This example asks at which strain along [11-20] under uniaxial stress the density of Si7SnC8 (P3m1) equals 3.873 g/cm³, to within 0.006 g/cm³. We answer it by calculations in SevenNet with SevenNet-l3i5. Calculations are available only at the following settings: -3, -1.5, 0, +1.5 and +3 %.

Our starting point is +1.5 %, which gives 3.786 g/cm³. The value so far is too low. Since stretching a crystal usually lowers its density, the next setting should lie on the side this indicates, so we try −1.5 %. It gives 3.843 g/cm³. Taking the last two runs and joining them with a straight line, we expect the target at roughly −3.1 %. The closest available setting, −3 %, gives 3.873 g/cm³. That is close enough to 3.873 g/cm³, and the search stops after three runs.